Screening crystals that contain oxygen for a given effective electron mass

We now ask which of 17 crystals that contain oxygen has an effective electron mass of 1.05 mₑ, within 0.03 mₑ. The effective electron mass is calculated with SCAN in VASP, one candidate at a time. We take the crystal structures as relaxed earlier with PBE. From earlier calculations, the minimum direct gap of each candidate is already known. The values are listed below.

```
candidate	minimum direct gap (eV)
Ca2ZrSnO6 (P4/mmm)	3.607
Mg2HfTiO6 (Pmm2)	3.511
Zr3GeO8 (P2/m)	2.720
Ga2SiGeO7 (Cm)	3.041
Si2SnO6 (C222)	3.717
ScInO3 (R32)	3.492
ZrHfO4 (Pc)	4.302
MoTe2O9 (Cmmm)	1.447
AlGaWO6 (P-42_1m)	1.717
Ca2ZrHfO6 (R3m)	4.214
Ca2ZrHfO6 (P4mm)	4.391
ZrHf3O8 (Pmm2)	4.990
LuYAl2O6 (R32)	5.928
HfSiN2O (Cm)	3.453
Si2N2O (Cmc2_1)	5.376
CaCO3 (Ama2)	5.504
BaCaSn2O6 (P4/mmm)	1.522
```

The choice is guided by what earlier results show for crystals that contain oxygen. Within this group, a larger minimum direct gap mostly comes with a larger effective electron mass. We start the search with MoTe2O9 and obtain 0.35 mₑ. We are below the target, and a crystal with a larger minimum direct gap comes next: Si2SnO6, at 3.717 eV. Its result is 0.62 mₑ. The result is below the target. We therefore choose a candidate with a larger minimum direct gap, namely Si2N2O at 5.376 eV, and obtain 0.45 mₑ. With Si2N2O, the value moved away from the target rather than towards it. The minimum direct gap alone does not settle the question, so the search continues. Since the value is too low, the next candidate should have a larger minimum direct gap. We take LuYAl2O6, with 5.928 eV, which gives 1.13 mₑ. A linear estimate gives a minimum direct gap of about 5.863 eV. Among the remaining candidates, CaCO3 comes closest at 5.504 eV. It gives 1.04 mₑ. With this, the target of 1.05 mₑ is met, and the search among the crystals ends.